Which share of Ba replaced by Sr brings the Young's modulus of BaTe (rock salt) to 45.8 GPa, within 0.3 GPa? Calculations with PBEsol, carried out in VASP, settle this. The available runs are limited to 0, 25, 50, 75 and 100 %.

The first run, at 50 %, gives 48.9 GPa. The first result is too high. A second run at 100 % is needed to see the trend, and it gives 54.3 GPa. By a linear estimate, the target lies at about 21 %. The closest setting we can use is 25 %, which gives 46.8 GPa. The last step went the right way but not far enough. The next run, further on at 0 %, gives 45.1 GPa. The settings 0 % and 25 % are neighbours in the list of those available. The target of 45.8 GPa lies between their results. Neither result falls within the tolerance. The closer of the two is 0 %, with 45.1 GPa. A straight line between the two results reaches the target at about 10 %.

The runs discussed so far are summarised in the table below, in the sequence in which they were performed.

| share replaced (%) | Young's modulus (GPa) |
|---|---|
| 50 | 48.9 |
| 100 | 54.3 |
| 25 | 46.8 |
| 0 | 45.1 |